The problem is to find the biaxial strain in the (100) plane at which the minimum direct gap of AlGaIn2As4 (Pm) reaches 0.482 eV, within 0.010 eV. Calculations with HSE06 in VASP are used to answer it. All structures entered the calculations in the form obtained from an earlier relaxation with PBE. The admissible settings for a run are -3, -1.5, 0, +1.5 and +3 %. No other values can be treated.

We begin at -1.5 %, which yields 0.713 eV. Because the value is too high and its dependence on the setting is not yet known, a second run follows at -3 %. It gives 0.714 eV. The last step went in the wrong direction, so the next run is made on the other side, at 0 %. It gives 0.661 eV.

The last step went in the right direction but not far enough, so we go further, to +1.5 %. This gives 0.579 eV. A linear estimate from the last two results places the target near +3.3 %. We therefore run at +3 %, the nearest setting available, and obtain 0.487 eV. The result therefore meets the target within the tolerance. In total, five runs were needed.

We now collect the runs described above in a single table, keeping the order in which they were made.

| strain (%) | minimum direct gap (eV) |
|---|---|
| -1.5 | 0.713 |
| -3 | 0.714 |
| 0 | 0.661 |
| 1.5 | 0.579 |
| 3 | 0.487 |